This search looks for the share of Mo replaced by Cr that brings the density of states near the Fermi level of FeCoMo4B4 (P4/m) to 0.72 states/eV per atom, with a tolerance of 0.01 states/eV per atom, using PBE calculations run in Quantum ESPRESSO. Only the settings 0, 25, 50, 75 and 100 % were available for the runs.

The initial setting is 100 %, and it gives 0.88 states/eV per atom. Since the value from the first run is too high and that run already used the end of the range, every remaining candidate lies on one side. The next candidate, 50 %, gives 0.78 states/eV per atom. From a straight line through the latest two values, the target falls at roughly 20 %. Running the nearest setting, 25 %, gives 0.72 states/eV per atom. Since this matches the target of 0.72 states/eV per atom within the tolerance, no further runs are needed.

For reference, every run from the preceding steps is collected here in chronological order.

```
share replaced (%)	DOS within 0.4 eV of the Fermi level (states/eV per atom)
100	0.88
50	0.78
25	0.72
```